### Identification of a crystal with a specified band gap among crystals that contain lutetium

For 12 crystals that contain lutetium, the task is to find one whose band gap equals 1.44 eV within 0.20 eV, by calculating the band gap of single candidates in VASP 6.6.1 with TPSS. Prior to these calculations, the structures had been relaxed using PBEsol. For guidance, the mean atomic mass of every candidate, known in advance, is tabulated below.

```
candidate          mean atomic mass (u)
LuNbO4 (P-4m2)                     55.3
LaLuAl2O6 (I-42m)                  46.4
LuYV2O8 (I-4m2)                    41.1
LuMg2 (P6_3/mmc)                   74.5
LuNbMo4 (F-43m)                   108.6
LuVO4 (I4_1/amd)                   48.3
Lu2TaNbO8 (P2)                     62.6
EuLuCl6 (P-6)                      67.5
LaLuAl2O6 (Fm-3m)                  46.4
LuBO3 (R-3c)                       46.8
LuSbAs (C2)                       123.9
Lu2AlBiO6 (I4/m)                   68.2
```

Earlier results for crystals that contain lutetium show that those with a higher mean atomic mass mostly have a smaller band gap. This is used to guide the choice of candidates. The search begins with LuBO3, giving 5.19 eV. To bring the value down, the search moved to a higher mean atomic mass: LuNbMo4, with 108.6 u, gave 0.00 eV. Being below the target, the result points to a lower mean atomic mass. For LuMg2 (mean atomic mass 74.5 u), the calculation gave 0.00 eV. To bring the value up, the next pick had a lower mean atomic mass. It was LuNbO4, whose mean atomic mass was 55.3 u, and the result was 1.53 eV. This is within the tolerance of the target, so this crystal is the one sought, and the search was ended after four runs.